At which strain along [0001] under uniaxial stress does Si2Ge5Sn (P3m1) have a mean nearest-neighbour distance of 2.433 Å, to within 0.001 Å? We address this with r2SCAN+D3(BJ) calculations in VASP. Runs were possible only at the settings -1.5, -1, -0.5 and 0 %.

Run one is at 0 %, with a result of 2.444 Å. The value obtained so far is too high. Since stretching a crystal usually moves its atoms apart, the search moves to −0.5 %. This run gives 2.438 Å.

Fitting a straight line to the last two runs points to about −0.92 %. We take −1 % as the nearest option. The result is 2.433 Å. This is close enough to the target value of 2.433 Å. The search therefore ends.